Pressure as a means of adjusting the mean nearest-neighbour distance of In2SeS (P6_3mc)

We sought the pressure at which the mean nearest-neighbour distance of In2SeS (P6_3mc) reaches 2.568 Å, within 0.004 Å, using PET-OMat-S+D3(BJ) calculations in UPET. Only the settings 0, 1, 2 and 4 GPa can be computed.

The first run, at 0 GPa, gave 2.599 Å.
So far the result is too high. It is known that pressure usually brings the atoms closer together. The search therefore moves to 1 GPa. There the value is 2.588 Å.
The last two runs define a straight line that meets the target at roughly 2.8 GPa. The nearest setting we could use was 2 GPa, and it gave 2.577 Å.
The last run approached the target but did not reach it. The next run, further along at 4 GPa, yielded 2.558 Å.
The search ends without a suitable setting. The neighbouring settings 2 GPa and 4 GPa bracket the target of 2.568 Å. Both results lie outside the tolerance. The nearer result is 2.577 Å, obtained at 2 GPa. Linear interpolation places the target at about 2.9 GPa.